# How to find the shear strain between [001] and [010] that gives In2SiGeO7 (Cm) a wanted minimum direct gap

Using PBEsol in GPAW 26.7.0, we calculate the minimum direct gap of In2SiGeO7 (Cm) at several settings of the shear strain between [001] and [010], looking for the one that gives 2.40 eV within 0.01 eV. Runs are available at 0, +2.25, +4.5 and +6.75 % and at no other settings.

The first run, at 0 %, gives 2.44 eV. The value from the first run, made at the end of the range, is too high. The remaining settings all lie on one side, so +2.25 % comes next. It yields 2.42 eV.

From a linear estimate through the last two runs we get about +4.5 %, so we run at the nearest available setting, +4.5 %. It gives 2.40 eV. We are now close enough to the target of 2.40 eV, and the search is complete after three runs.

The runs described so far are summarised below, in the order in which they were done.

```
strain (%)  minimum direct gap (eV)
0                              2.44
2.25                           2.42
4.5                            2.40
```